## Screening of crystals that contain selenium for a target transverse speed of sound

Calculations with r2SCAN in the unnamed code are used to find, among 14 crystals that contain selenium, a crystal whose transverse speed of sound equals 2.33 km/s to within 0.04 km/s. Only one candidate is calculated at a time. For each candidate, the volume per atom has been obtained in earlier calculations. These values are collected in the table below.

```
candidate     structure  volume per atom (Å³)
Zn2TeSe             R3m                  25.6
AlGaHgSe2          C2/m                  27.9
Cd3TeSeS           P3m1                  29.6
Y4Se3              R-3m                  25.9
ZnCd5Se3S3         P3m1                  26.0
Zn3CdTe2Se2        Fmm2                  27.1
Ga4Cu2P2Se3S         C2                  20.7
Zn3Te2Se           P3m1                  26.6
Zn2SeO            P-4m2                  16.4
SnSe          rock salt                  27.2
ZrHfSe4           I-4m2                  26.8
Sn4TeSeS6           R3m                  25.5
GeSn2Te3Se           Cm                  30.5
Cu2HgSiSe4        I-42m                  22.5
```

In earlier results for crystals that contain selenium, the volume per atom and the transverse speed of sound mostly change in opposite directions. This relation, limited to crystals that contain selenium, served as a guide in the search.

1. The first candidate is Zn2SeO, for which a transverse speed of sound of 2.44 km/s is obtained.
2. This result is too high, so a crystal with a larger volume per atom is taken next: Ga4Cu2P2Se3S, with a volume per atom of 20.7 Å³. It gives 2.84 km/s.
3. Against the expected tendency, Ga4Cu2P2Se3S gives a value further from the target, so the volume per atom cannot be the sole criterion. Further calculations are performed. As the value exceeds the target, a candidate with a larger volume per atom is chosen, namely Sn4TeSeS6 (25.5 Å³), which yields 2.34 km/s.

This crystal is thus the one sought, and no further candidates were calculated. In total, three runs were made.